We look for the biaxial strain in the (110) plane at which KCl (rock salt) has a minimum direct gap of 5.034 eV, within 0.008 eV. The runs use AM05 in VASP 6.6.1. The available settings are -2, -1, 0, +1 and +2 %. No other settings can be run.

Starting at 0 % yields 5.152 eV. That is too high. We need a second point to see the trend and choose +2 %. The result is 5.034 eV. This is within the tolerance, so the search ends.